## The mean nearest-neighbour distance of crystals that contain boron and the search for a match

This search runs through 11 crystals that contain boron, one calculation at a time, until one has a mean nearest-neighbour distance of 1.643 Å, within 0.030 Å. All calculations use PBE in CP2K 2026.2. The following table shows the mean atomic mass of each candidate, a property available before the search begins.

| candidate | structure | mean atomic mass (u) |
|---|---|---|
| Al3BN4 | P3m1 | 18.47 |
| AlB2N3 | I-4m2 | 15.10 |
| BPO4 | I-4 | 17.63 |
| La4B2N5 | C2/m | 58.84 |
| AlBAs2 | P-4m2 | 46.91 |
| Al2InBN4 | Cm | 29.45 |
| AlBSb2 | P-4m2 | 70.33 |
| AlB2As3 | I-4m2 | 45.56 |
| B6Sb3AsP2 | P31m | 47.25 |
| LuCo3B2 | P6/mmm | 62.23 |
| AgSiB | P6_3/mmc | 48.92 |

Among crystals that contain boron, a higher mean atomic mass has mostly gone together with a larger mean nearest-neighbour distance in earlier results, and the search makes use of this. For Al2InBN4, tried first, the mean nearest-neighbour distance is 1.778 Å. The last result lies above the target, which calls for a lower mean atomic mass. The candidate Al3BN4, at 18.47 u, yields 1.770 Å. Too high, so we move to a lower mean atomic mass. The choice is AlB2N3, whose mean atomic mass is 15.10 u, and its result is 1.656 Å. This is close enough to the target of 1.643 Å, so this crystal is the one the search was looking for, found after three runs.